The aim is to find, among 17 crystals that contain potassium, a crystal whose minimum direct gap equals 10.50 eV to within 0.30 eV. Candidates are evaluated successively by PBE0@PBE calculations with GPAW. Prior to these calculations, all structures had been relaxed using PBEsol. The candidates and their known mean atomic mass are listed as follows.

```
candidate   structure  mean atomic mass (u)
KTlI2           P-3m1                124.32
RbKO           P4/nmm                 46.85
KCaNbPbO6       F-43m                 47.53
K4SnS4          P-43m                 44.82
KLaTe2           R-3m                108.30
K2ZnCl2F2      I4/mmm                 36.07
KLaAsCl           R3m                 72.09
KPTeH2O3           Cm                 30.96
KLaHf2O6       P4/mmm                 63.10
K4ZnAs2          R-3m                 53.09
K2Hg3Ge2S8         C2                 72.11
KLuF4            R-3m                 48.34
KNbO3            P4mm                 36.00
K4HF3          P4/mmm                 26.80
KNaF2            R-3m                 25.02
K2SiF6          Fm-3m                 24.47
KLiTa2S6           R3                 60.03
```

Among crystals that contain potassium, previous calculations indicate that a higher mean atomic mass generally accompanies a smaller minimum direct gap, and the selection is made accordingly.

1. The initial candidate, KPTeH2O3, returns a minimum direct gap of 4.89 eV.
2. The value lies below the target. The next candidate, K2SiF6, has a lower mean atomic mass of 24.47 u and gives 10.59 eV.

This crystal is therefore the one sought, and the search ends after two runs.